The aim is to find which of 8 sheets that contain sulfur has a minimum direct gap of 1.439 eV, to within 0.030 eV. The minimum direct gap is calculated for one candidate at a time with PBE+D3 in VASP.

Previously calculated values of the mean nearest-neighbour distance are as follows for each candidate.

```
candidate,form,mean nearest-neighbour distance (Å)
MgAl2S4,single layer,2.265
BeSiCS,single layer,1.896
GaInS2,"turned 180°, S over Ga",2.449
Ga2SeS,single layer,2.417
SnSeS,single layer,2.649
ZnAl2S4,single layer,2.259
In2SeS,single layer,2.605
Al2SeS,single layer,2.391
```

For sheets that contain sulfur, previous results suggest that the minimum direct gap is mostly smaller when the mean nearest-neighbour distance is larger, and the candidates are chosen with this in mind.

The search starts with ZnAl2S4, which gives 1.824 eV.

As the result is too high, the search moves to a larger mean nearest-neighbour distance, choosing GaInS2 (2.449 Å). This gives 1.426 eV.

This is the crystal that matches 1.439 eV, so the search finishes here.